Here we have 9 crystals of space group Pm that contain germanium. We want one whose lattice parameter b is 3.475 Å, give or take 0.010 Å. The runs use rVV10 in VASP 6.6.1, one candidate at a time. The mean atomic mass is already known for every candidate. The table lists it.

```json
[
  {"candidate": "Ge3SnSe2S2", "mean atomic mass (u)": 69.83},
  {"candidate": "Ge4Te2SeS", "mean atomic mass (u)": 82.09},
  {"candidate": "Ge4Se3S", "mean atomic mass (u)": 69.94},
  {"candidate": "Ge4TeSe2S", "mean atomic mass (u)": 76.02},
  {"candidate": "Ge4TeSeS2", "mean atomic mass (u)": 70.15},
  {"candidate": "Ge4TeSeSO", "mean atomic mass (u)": 68.14},
  {"candidate": "GePb3Se4", "mean atomic mass (u)": 126.26},
  {"candidate": "Ge3PbSe4", "mean atomic mass (u)": 92.62},
  {"candidate": "Ni3PtSi3Ge", "mean atomic mass (u)": 66.01}
]
```

Earlier results for crystals of space group Pm that contain germanium show a pattern. Those with a higher mean atomic mass mostly have a larger lattice parameter b. We use this to choose the next candidate.

We start with Ge4Se3S. The result is 3.895 Å. The result is too high. A crystal with a lower mean atomic mass should help. We choose Ni3PtSi3Ge, at 66.01 u, and get 3.471 Å. So this is the crystal we were looking for.